Finding the share of Te replaced by Se that gives CdTe (zinc blende) a chosen transverse speed of sound

For CdTe (zinc blende), we look for the share of Te replaced by Se at which the transverse speed of sound comes to 1.558 km/s, within 0.003 km/s. Each run is a calculation with PBEsol in Quantum ESPRESSO 7.5. Calculations are available only at the following settings: 0, 25, 50, 75 and 100 %.

A first run at 75 % yields 1.613 km/s. This lies above the target. To learn which way the value moves, we add a run at 100 %, and it gives 1.653 km/s. A straight line through the last two runs reaches the target at about 41 %. The nearest available setting is 50 %, which gives 1.585 km/s. Taking the last two runs and joining them with a straight line, we expect the target at roughly 30 %. The closest available setting, 25 %, gives 1.567 km/s. The last step went the right way but not far enough, so the next run is at 0 %, further on. It gives 1.559 km/s. With this, the target of 1.558 km/s is met within the tolerance, and the search is complete.